# Search over share of La replaced by Y for a target Grüneisen parameter of LaS (rock salt)

This section records a search for the share of La replaced by Y at which the Grüneisen parameter of LaS (rock salt) equals 1.850 to within 0.006. All runs used PBEsol in VASP. Calculations are possible at 0, 25, 50, 75 and 100 % only, and at no other setting.

My first run was at 0 %, and the result is 1.638. The first run was at an extreme setting and gave a value that was too low. Only settings on one side of it remain, so I continued with 50 %, which gives 1.806. The last step went the right way but not far enough, so I ran 75 %, further on. It gives 1.839. That was the right direction, but not far enough. The next run, at 100 %, gives 1.853. I accepted this value, since it lies within the tolerance, and made no further runs. From an interpolation between the runs, I estimate that exactly 1.850 is reached near 94.6 %.